The following runs, performed with PBE+D3(BJ) in GPAW, seek the share of Mo replaced by W that brings the band gap of MoS2 (R3m) to 0.892 eV, with a tolerance of 0.007 eV. Calculations are available only at the following settings: 0, 33.3, 66.7 and 100 %.

The initial setting is 33.3 %, and the corresponding result is 0.827 eV. This is below the target. Since a single run does not show which direction to take, a second run is made at 66.7 %. It gives 0.866 eV. The straight line defined by the last two runs meets the target at approximately 89 %. The next run is therefore made at 100 %, the nearest available setting, giving 0.892 eV. This value meets the target of 0.892 eV within the tolerance, which concludes the search.